# Finding the strain along [001] under uniaxial stress that gives Ti3CrCN3 (Cm) a target mean nearest-neighbour distance

This search asks which strain along [001] under uniaxial stress gives Ti3CrCN3 (Cm) a mean nearest-neighbour distance of 2.0625 Å, within 0.0008 Å. The calculations are done with CHGNet 0.3.0 in the chgnet package. Runs can be done at -3, -2, -1 and 0 %, but not at any setting in between or beyond.

At -1 %, the first result is 2.0734 Å.
So far the value is too high. Since stretching a crystal usually moves its atoms apart, the next setting to try is -3 %, which gives 2.0622 Å.
That meets the target of 2.0625 Å. The search is complete after two runs.
For exactly 2.0625 Å, interpolation between the runs gives a setting of about -2.95 %.